# Target defect formation energy: candidates among silicon vacancies

The aim is to find, among 14 silicon vacancies, one with a defect formation energy of 0.63 eV to within 0.10 eV. Each candidate is calculated in turn with PBE in CP2K 2026.2.

Earlier calculations give the outward shift of the neighbours of each candidate:

```
candidate  crystal structure                                                                                          defect  mean outward shift of neighbours (Å)
Si2Ge3C                   Cm                                                      Si vacancy (next to 1 C), cell of 35 atoms                                  0.34
Si13Ge3                   Cm                                                     Si vacancy (site 9 of 13), cell of 31 atoms                                  0.20
ZrPtSi                  Pnma                                                                    Si vacancy, cell of 23 atoms                                 -0.06
Si3Ge4C                 P3m1                                                      Si vacancy (site 1 of 3), cell of 31 atoms                                 -0.09
Si7Ge                  I-42m                                                      Si vacancy (site 1 of 3), cell of 31 atoms                                 -0.17
Si3Ge                   P3m1  Si vacancy (next to 3 Ge and 1 Si), −1.5% biaxial strain in the (0001) plane, cell of 35 atoms                                 -0.24
Si5Ge4Sn3               P3m1                                                      Si vacancy (site 2 of 5), cell of 35 atoms                                 -0.48
SiGe3                  P-4m2                                                                    Si vacancy, cell of 31 atoms                                 -0.20
SiSn7                  P-43m                                                                    Si vacancy, cell of 31 atoms                                 -0.50
Si2Ge                   C2/m                                                      Si vacancy (site 2 of 4), cell of 35 atoms                                 -0.22
Si14GeSn                Amm2                                                      Si vacancy (site 1 of 7), cell of 31 atoms                                 -0.34
Pd6Si2Ge                  P3                                                      Si vacancy (site 2 of 2), cell of 26 atoms                                 -0.06
Si2GeN4                 Imma                                                      Si vacancy (4-fold site), cell of 27 atoms                                  0.31
Si5Ge4Sn                Imm2                                                      Si vacancy (site 4 of 5), cell of 49 atoms                                 -0.61
```

The choice is guided by earlier results for silicon vacancies: where the outward shift of the neighbours is larger, the defect formation energy is mostly higher as well.

Starting with the Si vacancy in SiSn7, we obtain 1.26 eV. Since the value is above the target, we turn to the Si vacancy in Si5Ge4Sn, with a smaller outward shift of the neighbours of -0.61 Å. It returns 0.66 eV. With this, the crystal that was looked for is found.